## Which of the crystals of space group Pmm2 has the wanted band gap

I am looking for a crystal among 10 crystals of space group Pmm2 whose band gap is 2.678 eV, within 0.200 eV. Each candidate is calculated in turn with HSE06 in VASP. These calculations start from structures relaxed earlier with PBE. The mean atomic mass of each candidate is already known and is listed below.

```json
[
  {"candidate": "BC2N", "mean atomic mass (u)": 12.2},
  {"candidate": "AlBSbP", "mean atomic mass (u)": 47.6},
  {"candidate": "Al3InSb2AsP", "mean atomic mass (u)": 68.1},
  {"candidate": "SrTi2PbO6", "mean atomic mass (u)": 48.7},
  {"candidate": "Ca2ScTaO6", "mean atomic mass (u)": 40.2},
  {"candidate": "Zn2Cd2GeSnO8", "mean atomic mass (u)": 48.2},
  {"candidate": "GaBSbP", "mean atomic mass (u)": 58.3},
  {"candidate": "Li2TiWO6", "mean atomic mass (u)": 34.2},
  {"candidate": "InBSbP", "mean atomic mass (u)": 69.6},
  {"candidate": "AlGaIn2N4", "mean atomic mass (u)": 47.8}
]
```

For crystals of space group Pmm2, earlier results suggest that a higher mean atomic mass mostly goes with a smaller band gap, and the choice of candidates follows this.

The calculation for AlGaIn2N4, the first candidate, gives 1.464 eV.

The value falls short, so I move to Li2TiWO6, where the mean atomic mass is lower (34.2 u). It gives 2.486 eV.

The search is complete after two runs, since this crystal is the one that was looked for.